# Worked example: finding the biaxial strain in the (001) plane at which YNiBi (half-Heusler) reaches a chosen in-plane stress

Let us find the biaxial strain in the (001) plane at which YNiBi (half-Heusler) reaches an in-plane stress of -3.12 GPa, to within 0.60 GPa. We try settings one at a time, calculating each with the unnamed code at the r2SCAN+rVV10 level. The available settings are limited to -3, -1.5, +1.5 and +3 %.

Our first try is at +1.5 %, and it comes out at 2.96 GPa. The current value is too high, and more stretching needs more tensile stress. Both together point to -3 % as the next setting. Running it gives -7.36 GPa. A straight line through the last two runs reaches the target at about -1.2 %. The nearest available setting is -1.5 %, and it gives -3.43 GPa. The result falls within the tolerance, so the search is finished after three runs.